# Screening crystals of space group P-6m2 for a target density of states near the Fermi level

Which of 8 crystals of space group P-6m2 has a density of states near the Fermi level of 0.386 states/eV per atom, within 0.010 states/eV per atom? To find out, the density of states near the Fermi level is calculated with PBEsol in FLEUR, one candidate at a time. All geometries had first been relaxed with rev-vdW-DF2, a different method from the one used here.

We already have the mean atomic mass of each crystal, as listed here.

| candidate | mean atomic mass (u) |
|---|---|
| TaMoS4 | 67.52 |
| ReSnTe4 | 135.89 |
| TaMoSe4 | 98.80 |
| TaMoTe2S2 | 99.37 |
| TiReTe4 | 124.08 |
| PtMoS4 | 69.88 |
| WMoP2Br2 | 83.59 |
| ReMoS4 | 68.40 |

Earlier results for crystals of space group P-6m2 show that those with a higher mean atomic mass mostly have a higher density of states near the Fermi level. This guides the choice of the next candidate.

First up is TaMoTe2S2, which gives 0.704 states/eV per atom.

The result lies above the target. We move to a crystal with a lower mean atomic mass, TaMoS4 (67.52 u), and get 0.390 states/eV per atom.

This is the crystal the search was looking for, found after two runs.